# Identifying a crystal with a given ionisation energy among films with (010) faces

The aim was to find, among 12 films with (010) faces, a crystal whose ionisation energy equals 6.066 eV to within 0.060 eV. Each candidate was calculated in turn using PBE in the unnamed code.

For reference, the previously calculated band gap of each candidate is given in the table.

```
candidate        crystal structure    film  band gap (eV)
CuAsS(010)                    Pnma   5.7 Å           0.94
GaInAsP(010)                    Cm   4.1 Å           1.94
Ga3Sb2P(010)                  Imm2  19.0 Å           0.23
AlBN2(010)                  Pmc2_1  20.1 Å           2.11
GaIn3N4(010)                    Cm   3.5 Å           1.18
ScAlGaN3(010)                 C2/c   9.3 Å           1.48
Ag2S(010)                     Cmcm   3.7 Å           2.16
SnPbTe2(010)                  C2/m   4.6 Å           0.85
ZrO2(010)                   Pca2_1   5.1 Å           3.26
Al6SbAs3P2(010)                 Cm  18.2 Å           1.29
Ga2InAs3(010)                 Imm2   6.2 Å           0.24
In5As2P3(010)                   Cm   4.3 Å           1.71
```

In previous work on films with (010) faces, crystals with a larger band gap were found for the most part to have a higher ionisation energy. This observation informed the order in which candidates were examined.

1. The search started with CuAsS(010), yielding 4.932 eV.
2. The result lies below the target. The next candidate, Ag2S(010), has a larger band gap (2.16 eV) and gave 5.790 eV.
3. With the result below the target, the search moved to ZrO2(010), whose band gap is larger at 3.26 eV, and obtained 7.198 eV.

On the basis of the results obtained so far and the rule that guided the search, the sought crystal should have a band gap between 2.16 eV and 3.26 eV. None of the untried candidates falls within this range. The closest value found was that of Ag2S(010), at 5.790 eV.